The aim is to determine the biaxial strain in the (0001) plane at which the minimum direct gap of AlInS3 (R3c) reaches 2.777 eV to within 0.020 eV. The question is addressed through calculations with G0W0@PBE in VASP. Prior to these calculations, the crystal structures were relaxed with PBEsol. Runs were possible at -1, 0, +1 and +2 % only, and the discussion below is confined to these settings.

At 0 %, the initial calculation yields a value of 2.700 eV.

Because the value is too low and one run does not show which way to move, a second setting, -1 %, is tried. The result there is 2.789 eV.

With this result, the target of 2.777 eV is met within the tolerance, and the search concludes after two runs.

By interpolation between the results, the setting for exactly 2.777 eV is estimated at about -0.87 %.